# Worked example: which strain along [11-20] under uniaxial stress yields the wanted volume per atom for GaInSbP (R3m)

Our target is a volume per atom of 28.68 Å³ for GaInSbP (R3m), with a tolerance of 0.03 Å³. The quantity to vary is the strain along [11-20] under uniaxial stress. Calculations are done with PBE in CP2K. Only the settings -1.5, 0, +1.5 and +3 % are available for the calculations.

We begin at +1.5 %. The result is 28.85 Å³.
The value so far is too high. We know that stretching a crystal usually gives it more volume. This tells us which side to search. The next setting is −1.5 %, and it gives 28.51 Å³.
We draw a straight line through the last two results. It meets the target near 0.0 %. We run at 0 %, the closest setting, and get 28.68 Å³.
That is close enough to 28.68 Å³. No further run is needed.